For Si3GeSn2N8 (Pm), runs with LDA in CP2K search for the biaxial strain in the (001) plane that brings the minimum direct gap to 2.12 eV, within 0.01 eV. All crystal structures had been relaxed with PBEsol before these calculations. At settings other than 0, +1.2, +2.4 and +3.6 %, no runs can be done.

A first calculation at +3.6 % returns 2.02 eV.

Starting from an extreme setting gave a value that was too low. That leaves settings on one side only, and +2.4 % comes next, with a result of 2.12 eV.

The target of 2.12 eV is met within the tolerance, and the search is complete after two runs.